Here the search runs over 14 crystals of space group C222. The aim is a bulk modulus of 162.4 GPa, within 7.0 GPa, and each candidate is calculated separately with PET-OMat-S in UPET 0.3.1.

For each candidate, the mean nearest-neighbour distance is already known from previous calculations, and the table below gathers them.

| candidate | mean nearest-neighbour distance (Å) |
|---|---|
| In2SbP | 2.84 |
| W2MoSi6 | 2.57 |
| Ta2NbGe6 | 2.68 |
| Zr2CrSi6 | 2.54 |
| TaW2Ge6 | 2.65 |
| ZnCoSn8 | 2.73 |
| Cr3Si4As2 | 2.50 |
| TiNbSi3Ge | 2.58 |
| TiTaSi3Ge | 2.58 |
| TiVSi3Ge | 2.53 |
| Hf3NbSi8 | 2.60 |
| TiVW2N2 | 2.05 |
| Fe3CoB4 | 1.97 |
| Zr2Ni2IrRuSi4 | 2.45 |

Among crystals of space group C222, a larger mean nearest-neighbour distance has mostly gone together with a lower bulk modulus in earlier results, and the search makes use of this.

We begin with TiVSi3Ge and obtain 149.6 GPa. Since the value is too low, the next candidate is Cr3Si4As2, with a smaller mean nearest-neighbour distance of 2.50 Å. Its result is 166.2 GPa. With this, the crystal that matches the target of 162.4 GPa has been found.